We search 10 crystals with the cubic perovskite structure for an effective electron mass of 0.15 mₑ, within 0.01 mₑ, calculating one candidate after another with PBE in FLEUR. Before these calculations, the structures had been relaxed with r2SCAN.

Earlier calculations provide the band gap for every candidate, listed in the following table.

| candidate | band gap (eV) |
|---|---|
| CaSnO3 | 1.847 |
| CsPbCl3 | 2.088 |
| CaHfO3 | 3.731 |
| CsPbI3 | 1.416 |
| CaZrO3 | 3.342 |
| BaZrO3 | 3.209 |
| HfPbO3 | 2.471 |
| AlBiO3 | 1.626 |
| CsCdBr3 | 0.784 |
| CaTiO3 | 1.923 |

The choice follows a trend seen for crystals with the cubic perovskite structure. Earlier results show that a larger band gap mostly comes with a larger effective electron mass.

First up is BaZrO3, which gives 0.50 mₑ.

That is too high, so the next pick has a smaller band gap: CsCdBr3, at 0.784 eV. It gives 0.15 mₑ.

The search stops with this crystal, since it is the one we were looking for.